On the isotropic strain required for a given pressure of BP (zinc blende)

Which isotropic strain brings the pressure of BP (zinc blende) to 2.5 GPa, within 0.9 GPa? Calculations with LDA in the unnamed code can answer this. No settings other than -2.5, -1.5, -0.5 and +0.5 % can be used for the runs.

At -1.5 %, the calculation gives 8.7 GPa. Because compressing the lattice raises the pressure, and the current value is too high, the appropriate next step is +0.5 %. The run there gives -2.6 GPa. Linearly, the target would be reached at about -0.4 %. The nearest setting available is -0.5 %, and it yields 2.7 GPa. This lies within the tolerance, so the search ends here.

For reference, the table below lists all runs described above, in the order in which they were made.

| strain (%) | pressure (GPa) |
|---|---|
| -1.5 | 8.7 |
| 0.5 | -2.6 |
| -0.5 | 2.7 |